I was looking for one among 13 crystals that contain tin with a transverse speed of sound of 0.95 km/s, to within 0.10 km/s. Each candidate was calculated in turn in MACE 0.3.16 using MACE-MPA-0. For each candidate, the mean nearest-neighbour distance from earlier calculations is shown in the table.

```
candidate,mean nearest-neighbour distance (Å)
CuAu2Sn3 (C2/m),2.750
LiInSn (half-Heusler),2.931
CaSnSO2 (P4/mmm),2.310
ZrHfSn2O8 (P2),2.058
Co3Ag3Sn2 (Pmm2),2.652
KScSn2O6 (Amm2),2.111
GeSn3Pb4 (P-43m),2.842
Ge7Sn2C3 (P3m1),2.159
MnSnPN (P3m1),2.065
Zr3Ge4Sn (P-43m),2.664
Al2SiSnO6 (R3),1.894
Ge3Sn9O16 (C222),2.008
Si2SnPbO8 (Pm),1.891
```

For crystals that contain tin, a larger mean nearest-neighbour distance had mostly gone with a lower transverse speed of sound in earlier results. I chose candidates with that in mind.

First I calculated MnSnPN. Its transverse speed of sound was 1.81 km/s. Too high, so I moved to a larger mean nearest-neighbour distance and tried Ge7Sn2C3, whose mean nearest-neighbour distance is 2.159 Å. The result was 1.68 km/s. From a linear estimate based on the last two results, the target corresponded to a mean nearest-neighbour distance of roughly 2.687 Å. The closest remaining candidate was Zr3Ge4Sn, at 2.664 Å, which gave 0.89 km/s. That matched the target of 0.95 km/s within the tolerance, which made this crystal the answer.